To find which of 10 crystals of space group P4/mmm has a density of 5.690 g/cm³ within 0.200 g/cm³, I calculated the candidates one by one with optB88-vdW in SIESTA 5.4.2. For all candidates, the mean atomic mass is known beforehand. The values are listed below.

| candidate | mean atomic mass (u) |
|---|---|
| TaIr2Mo | 165.34 |
| Rb2Zr2O5 | 48.15 |
| Ti2SnPb3O9 | 65.34 |
| SrNb2PbO6 | 57.66 |
| Ba3Ti2SnO9 | 51.36 |
| Sr3Ti2SnO9 | 41.42 |
| Co2NiRu | 69.41 |
| Ca3Ti2SnO9 | 31.91 |
| Cu4As2S | 62.30 |
| Al4Ni3Cu | 43.44 |

For crystals of space group P4/mmm, earlier calculations show that the density mostly rises with the mean atomic mass: a higher mean atomic mass usually comes with a higher density. This guided my choice.

For the first candidate, Ti2SnPb3O9, the calculation gives 8.279 g/cm³. Because this is too high, I picked Sr3Ti2SnO9 next, with a lower mean atomic mass (41.42 u). The calculation yields 5.384 g/cm³. From a linear estimate based on the last two results, the target corresponds to a mean atomic mass near 43.95 u. The closest remaining candidate is Al4Ni3Cu, with 43.44 u. Its result is 5.752 g/cm³. That is within the tolerance of the target, and I stopped the search at this crystal.